# Setting the Debye temperature of SnSe (rock salt) by share of Sn replaced by Ca

The aim is the share of Sn replaced by Ca at which the Debye temperature of SnSe (rock salt) comes to 260.2 K, within 2.0 K. The runs use r2SCAN in GPAW. No setting other than 0, 25, 75 and 100 % can be run.

The search starts at 75 %, which gives 303.6 K.

This is too high, and a single run does not show which way to go. A second run at 0 % gives 252.9 K.

The target sits between the runs at 0 % and 75 %. The run at 25 % in between gives 259.0 K.

This matches the target within the tolerance. The search ends here, after three runs.

By interpolation, the setting for exactly 260.2 K is about 26.3 %.